How we picked a crystal by its ionisation energy from films that contain hafnium

The question was which of 12 films that contain hafnium had an ionisation energy of 8.16 eV, within 0.20 eV. We calculated the ionisation energy one candidate at a time, with HSE06 in VASP 6.6.1. Before any of this, the crystal structures had been relaxed with PBEsol. From earlier calculations we already had the band gap of each candidate, listed below.

| candidate | crystal structure | film | band gap (eV) |
|---|---|---|---|
| Hf3S2O4(001) | – | 8 Å, S at the surface | 2.644 |
| ThHfAg2P2O2(100) | – | 8 Å, Hf at the surface | 0.813 |
| HfSnS3(010) | Pnma | 3.7 Å | 2.913 |
| Hf2Ti2SeO7(100) | – | 8 Å, Se at the surface | 3.949 |
| HfWO4(100) | P2_1 | 9.8 Å | 0.860 |
| BaHfN2(11-20) | R3m | 5.5 Å | 0.983 |
| ZrHfSe4(100) | I-4m2 | 7.9 Å | 1.088 |
| Hf2Ti2SO7(100) | – | 8 Å, S at the surface | 4.311 |
| HfPtSn2Te8(110) | – | 11 Å, Hf at the surface | 0.543 |
| HfNb2O6(001) | P4_2/mnm | 4.5 Å | 2.990 |
| ZrHfO4(100) | P2_1 | 10.1 Å | 4.891 |
| HfTiTeO3(001) | – | 7 Å, Te at the surface | 1.105 |

Earlier results for films that contain hafnium showed that those with a larger band gap mostly had a higher ionisation energy. We used that to guide the choice.

1. The search began with HfTiTeO3(001), at 5.37 eV.
2. To bring the value up, the next pick had a larger band gap. It was Hf2Ti2SO7(100), whose band gap was 4.311 eV, and the result was 8.22 eV.

So this crystal was the one, and the search ended.